At which pressure does RbN3 (P4/mmm) have a lattice parameter a of 3.452 Å? A deviation of up to 0.030 Å is accepted. The search uses r2SCAN calculations run in VASP. Only the settings 0, 4, 8 and 12 GPa are available for runs.

The first run is made at 0 GPa. It gives 3.739 Å. Status: the value is too high. Known relation: pressure usually shortens the lattice parameters. Next setting: 8 GPa. Result: 3.373 Å.

The target is enclosed by the runs at 0 GPa and 8 GPa. The next run is placed at 4 GPa. The result is 3.514 Å. Between 4 GPa and 8 GPa there is no further setting. Their results enclose the target of 3.452 Å. Each result is outside the tolerance. The nearest is 4 GPa. It gives 3.514 Å. The target would be reached at about 5.8 GPa on a straight line.